Among 11 crystals of space group Pmm2, we look for one with an estimated Vickers hardness of 19.6 GPa, to within 0.6 GPa. Candidates are calculated one after another with PBEsol in GPAW 26.7.0.

Table: bulk modulus for each candidate, taken from earlier calculations.

```
candidate   bulk modulus (GPa)
GaB3As4                 116.41
AlInAsP                  70.56
Si3SnC4                 196.68
Al3GaSbAs3               67.02
GaIn3As4                 59.66
Al8SbAs7                 69.45
Si11Ge                   91.84
SiGe                     81.78
Al2SbAs                  60.88
B4SbAsP2                143.18
Al4SbAs3                 66.85
```

Among crystals of space group Pmm2, a higher bulk modulus mostly goes with a higher estimated Vickers hardness, as earlier results show. The search uses this to pick candidates.

The calculation for GaIn3As4, the first candidate, gives 4.4 GPa. Below the target: the next choice is Si3SnC4, with a higher bulk modulus of 196.68 GPa, giving 22.7 GPa. The result is too high. With a lower bulk modulus of 143.18 GPa, B4SbAsP2 is next and gives 19.2 GPa. This is the crystal sought. It was found after three runs.